Which of 15 crystals that contain antimony has a band gap of 1.077 eV, within 0.060 eV? We calculate the band gap for one candidate at a time, with HSE06 in the unnamed code. Before these calculations we relax all structures with r2SCAN.

For all candidates the mean atomic mass is known in advance. Here it is:

```
candidate	structure	mean atomic mass (u)
Al5SbAsP3	R3m	42
B5SbAsP3	R3m	34
GaIn4Sb3As2	Cm	104
GaInSbP	P3m1	84
Ga2SbAs	Pmn2_1	84
AlIn2Sb2N	P3m1	86
In3SbAsP	P3m1	95
GaIn5SbP5	Pmm2	77
AuPd2SnSb	P3m1	130
Al3InSbAs3	Cm	68
Al2InB3Sb6	Cm	78
Ga5SbAsP3	R3m	64
Ga5InSb6	P3m1	99
Al2SbAs	Pmn2_1	63
Al7Sb6As	R3m	71
```

Earlier results for crystals that contain antimony show that those with a higher mean atomic mass mostly have a smaller band gap. We use this to guide the choice.

1. First we calculate GaIn5SbP5. We get 0.749 eV.
2. The result lies below the target. The next candidate needs a lower mean atomic mass. We take Al2SbAs (63 u) and get 1.449 eV.
3. Fit a straight line to the last two results. The target sits at a mean atomic mass of about 70 u. Al7Sb6As, with 71 u, is the best match left and yields 1.068 eV.

That matches the target of 1.077 eV, and we stop here after three runs.